Using PBE in VASP 6.6.1, we look for the pressure that brings the lattice parameter a of MgZn2O3 (Imm2) to 3.2361 Å, within 0.0060 Å. Now, runs can be done at 0, 5, 10, 15 and 20 GPa, but not at any other setting.

Our opening run at 0 GPa yields 3.2776 Å.

What we have so far is too high. Physics helps here: pressure usually shortens the lattice parameters. Following that, the next setting is 5 GPa, and it gives 3.2399 Å.

That is close enough, and with two runs made the search is finished.